A search for a target minimum direct gap of Cs3I2Br (C2/m) by adjusting the biaxial strain in the (010) plane

The question here is which biaxial strain in the (010) plane brings the minimum direct gap of Cs3I2Br (C2/m) to 3.762 eV within 0.010 eV. It is answered with PBEsol calculations in GPAW. The choice is limited to 0, +1, +2 and +3 %, because runs were possible only at these settings.

At 0 %, the first calculation gives 3.909 eV. With the first run at the limit of the range and its value too high, only the settings on the far side were left to try. +1 % came next and gave 3.839 eV.

From a straight line through the last two runs, the target should be reached near +2.1 %. The run at +2 %, the nearest available setting, gives 3.768 eV. The difference from the target is within the tolerance, and the search was complete after three runs.

The following table gives every run from this section in the order of calculation.

| strain (%) | minimum direct gap (eV) |
|---|---|
| 0 | 3.909 |
| 1 | 3.839 |
| 2 | 3.768 |